The question is at which thickness of a film with (010) faces the density of states near the Fermi level of Fe2CoNi (Cm) reaches 1.261 states/eV per atom, within 0.010 states/eV per atom. Calculations with LDA in SIESTA are used to answer it. Structural relaxation was carried out separately, with PBE, before the present calculations. The accessible settings are limited to 3.8, 5, 6.3 and 7.5 Å, and the answer is therefore confined to these values.

At 6.3 Å, the result was 1.122 states/eV per atom. As the value is too low and the direction is not yet known, a second point was calculated at 3.8 Å. The result was 1.256 states/eV per atom. The result agrees with the target of 1.261 states/eV per atom within the tolerance, so no further runs are needed. The search took two runs.